I look for a band gap of 2.0 eV, within 0.2 eV, among 11 crystals of space group P-43m. The calculations are done with HSE06@PBE in GPAW, one crystal at a time. I should add that the structures themselves were relaxed earlier with r2SCAN, not with the method used for these values.

The following table gives the mean atomic mass of the candidates, which is known beforehand.

```
candidate  mean atomic mass (u)
Zr3SiO8                      36
Zr3HfSe8                     90
Y2Mg3P4                      42
Y2Mg3As4                     61
Mg4Cl5F3                     28
Sr4Cl5F3                     49
Zn4SeS3                      55
Mg4TeSe3                     58
SiGe7                        67
AlB3As4                      45
Al4SbAs3                     57
```

Earlier results tell me that, for crystals of space group P-43m, the band gap mostly goes down when the mean atomic mass goes up. This guides which candidate I try next. Starting with AlB3As4, I get 1.6 eV. Since the value lies below the target, I choose a crystal with a lower mean atomic mass. This is Y2Mg3P4 (42 u), which gives 2.1 eV. The result lies within the tolerance of the target, which makes this the crystal I wanted.